# Finding a crystal with a chosen bulk modulus among crystals with the zinc-blende structure

The goal is to find which of 8 crystals with the zinc-blende structure has a bulk modulus of 66.8 GPa, within 4.0 GPa. The bulk modulus is calculated with optB86b-vdW in VASP 6.6.1, one candidate at a time. We begin with known values. The following table gives the volume per atom of each candidate from earlier calculations.

| candidate | volume per atom (Å³) |
|---|---|
| InAs | 28.987 |
| AlN | 10.569 |
| GaSb | 29.249 |
| AlP | 20.670 |
| InN | 15.818 |
| CdTe | 35.223 |
| CdSe | 29.066 |
| ScN | 14.432 |

Among crystals with the zinc-blende structure, a larger volume per atom mostly goes with a lower bulk modulus. This is known from earlier results. It helps us choose the next candidate.

The first candidate is ScN. Its bulk modulus comes out as 146.2 GPa.

This is too high. The next choice is InAs, which has a larger volume per atom of 28.987 Å³. Its result is 51.5 GPa.

The value lies below the target. A crystal with a smaller volume per atom is therefore next. This is AlP, at 20.670 Å³. The result is 85.2 GPa.

After three runs, no matching crystal was found. The search rule and the earlier results set the expected volume per atom between 20.670 Å³ and 28.987 Å³. However, no untried candidate has a volume per atom in this interval. The nearest result belongs to InAs, with a value of 51.5 GPa.